To find a crystal with a minimum direct gap of 3.19 eV (tolerance 0.10 eV) among 12 crystals that contain oxygen, we calculated candidates individually with rev-vdW-DF2 in Quantum ESPRESSO. Each structure had been relaxed with PBE before the present calculations.

The table below lists the known mean atomic mass of each candidate.

| candidate | structure | mean atomic mass (u) |
|---|---|---|
| LuAlO3 | P3m1 | 50.0 |
| Zn5CdO6 | P3m1 | 44.6 |
| ZrHfO4 | Cmmm | 55.6 |
| HfSnO4 | P2/c | 60.2 |
| ScTa2GaO8 | Imm2 | 50.4 |
| ScTaO4 | P2_1 | 48.3 |
| WO3 | P4/nmm | 58.0 |
| ZrHfO4 | Pc | 55.6 |
| La2LuYO6 | Pm | 63.8 |
| LuYO3 | P3m1 | 62.4 |
| LiSbO3 | R-3 | 35.3 |
| LaLuTa2O8 | C2 | 67.0 |

Earlier results for crystals that contain oxygen show that those with a higher mean atomic mass mostly have a larger minimum direct gap, and this trend guided the choice of candidates. With LiSbO3 as the first candidate, the minimum direct gap is 2.98 eV. The result falls short of the target. Moving to a higher mean atomic mass, we calculated Zn5CdO6 (44.6 u) and obtained 0.17 eV. For Zn5CdO6, the value departs from the target despite the rule of thumb, showing that the mean atomic mass is not all that matters. We proceeded with the search. With the value below the target, we turned to LuYO3, whose mean atomic mass is higher at 62.4 u, giving 4.28 eV. Assuming a linear relation between the last two points, the target corresponds to a mean atomic mass of roughly 57.7 u. Among the candidates left, WO3 is closest at 58.0 u, and it yields 0.59 eV. From the last two results, a straight line meets the target at a mean atomic mass of roughly 61.1 u. Among those left, HfSnO4 is nearest with 60.2 u, and its result is 3.09 eV. This crystal is therefore the one sought, and the search ended after five runs.